# Selecting from crystals of space group P4/mmm by formation energy

Using CP2K 2026.2 with LDA, candidates from 11 crystals of space group P4/mmm are calculated one by one until one has a formation energy of −2.37 eV/atom within 0.09 eV/atom.

Listed below is the mean nearest-neighbour distance for each candidate, taken from earlier calculations.

| candidate | mean nearest-neighbour distance (Å) |
|---|---|
| Tl2BiSb | 3.3083 |
| ScInP2 | 2.6461 |
| AlSb | 3.0419 |
| YScN2 | 2.3181 |
| Na3I2Br | 3.3088 |
| Cd2SeS | 2.7452 |
| YScP2 | 2.6939 |
| GeSnTeSe | 2.9392 |
| TiVGe2 | 2.4906 |
| HgGeTeSe | 2.8716 |
| YSc7N8 | 2.1975 |

Among crystals of space group P4/mmm, earlier results show that a larger mean nearest-neighbour distance mostly goes with a higher formation energy, and the choice follows this.

For YScP2, the first candidate, the formation energy is −1.64 eV/atom. Too high. Turning to a smaller mean nearest-neighbour distance, the next candidate is TiVGe2 (2.4906 Å), which gives −0.24 eV/atom. The result for TiVGe2 moved away from the target, against the rule of thumb, so mean nearest-neighbour distance is not all that counts. The search goes on. Since the result exceeds the target, YSc7N8 follows, with a smaller mean nearest-neighbour distance of 2.1975 Å, and yields −2.35 eV/atom. Target reached: YSc7N8 gives −2.35 eV/atom, close enough to −2.37 eV/atom, after three runs in all.